Screening crystals that contain molybdenum by formation energy

Using r2SCAN in VASP, we search 11 crystals that contain molybdenum for one with a formation energy of -0.761 eV/atom, allowing a deviation of 0.020 eV/atom. Candidates are calculated one at a time.

The table below collects the mean nearest-neighbour distance of the candidates, taken from earlier calculations.

```
candidate    structure  mean nearest-neighbour distance (Å)
HfMoSiC            R3m                                 2.29
K2ZrMoO6        P4/mmm                                 2.14
TiWMoSnS8          P-1                                 2.43
W3Mo5N8          P-3m1                                 2.16
W3Mo2Si10         C2/m                                 2.59
WMoN2               Cc                                 2.16
Ti3Mo3C2N4        P3m1                                 2.15
NiPt4WMoSi5         Pm                                 2.43
ZrHfW2Mo2         Imm2                                 2.83
CsHgMoS4         F-43m                                 2.60
ZrMoCN            P3m1                                 2.23
```

In earlier results for crystals that contain molybdenum, the mean nearest-neighbour distance and the formation energy mostly rise together, so a larger mean nearest-neighbour distance points to a higher formation energy. This guides the choice.

The search starts with W3Mo2Si10, which gives -0.369 eV/atom.

Too high. The next choice is TiWMoSnS8, with a smaller mean nearest-neighbour distance of 2.43 Å, and it yields -0.775 eV/atom.

That is close enough to -0.761 eV/atom, and the search among the crystals is complete.